ZrTiSi2 (Pmmm): matching a target mean nearest-neighbour distance through the pressure

In this example we wanted to know at which pressure the mean nearest-neighbour distance of ZrTiSi2 (Pmmm) reached 2.6567 Å, within 0.0020 Å. We answered this with optB88-vdW calculations in CP2K. We restricted ourselves to 0, 4, 8, 12 and 16 GPa, because no calculations could be carried out at any other setting.

We began with a run at 0 GPa, which gave 2.7022 Å. We were too high at this stage. Since pressure usually brings the atoms closer together, we moved to 4 GPa, on the side that should correct this. That run gave 2.6930 Å. A linear estimate from the last two runs put the target near 19.8 GPa. We used 16 GPa, the closest setting we could take, and obtained 2.6566 Å. This met the target of 2.6567 Å within the tolerance, so we stopped.